**Crystals of three elements screened for a target linear thermal expansion coefficient at 300 K**

The question addressed here is which of 14 crystals of three elements reaches a linear thermal expansion coefficient at 300 K of 14.08 ×10⁻⁶/K, with a tolerance of 1.00 ×10⁻⁶/K. It is answered by calculating the linear thermal expansion coefficient at 300 K with PBEsol in Quantum ESPRESSO, candidate by candidate. The table below shows the shear modulus of each candidate, as obtained in earlier calculations.

```
candidate,structure,shear modulus (GPa)
Sc3InO,Pm-3m,70.8
NaAgCl2,P4/mmm,13.0
Zn2SeS,P-4m2,31.3
Y3MgTl2,P-3m1,29.5
Ga4SbN3,P-43m,41.3
LiZnCu2,Heusler,29.6
LiMgAs,half-Heusler,37.2
LiAlCu2,Heusler,48.1
ScAlCu2,Heusler,55.1
TaAlFe2,Heusler,149.7
TiTaNb2,Heusler,27.0
LiCoO2,R-3m,91.8
K2HCl,P4/mmm,10.5
LiCu2Ge,Heusler,46.6
```

Earlier results for crystals of three elements show that those with a higher shear modulus mostly have a smaller linear thermal expansion coefficient at 300 K. This trend guides the choice of the next candidate.

K2HCl is taken as the starting candidate, and its linear thermal expansion coefficient at 300 K is found to be 39.87 ×10⁻⁶/K.

With the value too high, LiCoO2 is chosen next for its higher shear modulus of 91.8 GPa. The calculation returns 11.26 ×10⁻⁶/K.

The straight line defined by the last two results meets the target at a shear modulus of approximately 83.8 GPa. The next calculation is therefore for Sc3InO, whose shear modulus of 70.8 GPa is the closest available, and it gives 10.81 ×10⁻⁶/K.

The result for Sc3InO moved away from the target, contrary to the rule of thumb, which shows that the shear modulus alone does not decide the outcome. The search continues. With the value too low, ScAlCu2 is chosen next for its lower shear modulus of 55.1 GPa. The calculation returns 13.71 ×10⁻⁶/K.

This lies within the tolerance around the target of 14.08 ×10⁻⁶/K, so this crystal is the one sought. The search required four runs.